Calculations with LDA in GPAW 26.7.0 are used to find the biaxial strain in the (0001) plane at which the Fermi velocity of CuPtSn2 (P-3m1) equals 9.93 ×10⁵ m/s within 0.06 ×10⁵ m/s. The choice is limited to -1, 0, +1 and +2 %, since calculations are possible at these settings and at no others.

At +1 %, the first calculation gives 9.42 ×10⁵ m/s. Too low, but the direction is not yet clear from a single run. A second run at +2 % gives 9.00 ×10⁵ m/s. Drawing a straight line through the last two results puts the target near −0.2 %. The run at 0 %, the nearest setting, gives 9.79 ×10⁵ m/s. Right direction, too small a step. The next run, at −1 %, gives 10.10 ×10⁵ m/s. No setting reaches the target. The neighbouring settings −1 % and 0 % bracket 9.93 ×10⁵ m/s, but neither result is within the tolerance. The closer one is 0 %, at 9.79 ×10⁵ m/s, and a straight line between the two results would reach the target at about −0.5 %.